The task is to find the pressure at which SrMgSO (R3m) has a mean nearest-neighbour distance of 2.3618 Å, to within 0.0070 Å. The calculations use PET-MAD-S 1.6 in UPET 0.3.1. Our choice is restricted to 0, 4, 8, 12 and 16 GPa, because these are the only settings at which a run can be done.

We start at 8 GPa and obtain 2.4248 Å. The current value is too high, and since pressure usually brings the atoms closer together, we choose 12 GPa for the next run. It yields 2.3936 Å. A straight line through the last two runs reaches the target at about 16.1 GPa. The nearest setting available is 16 GPa, and it gives 2.3665 Å. That is within the tolerance, and the search ends here.

The following table summarises the runs discussed so far, from first to last.

| pressure (GPa) | mean nearest-neighbour distance (Å) |
|---|---|
| 8 | 2.4248 |
| 12 | 2.3936 |
| 16 | 2.3665 |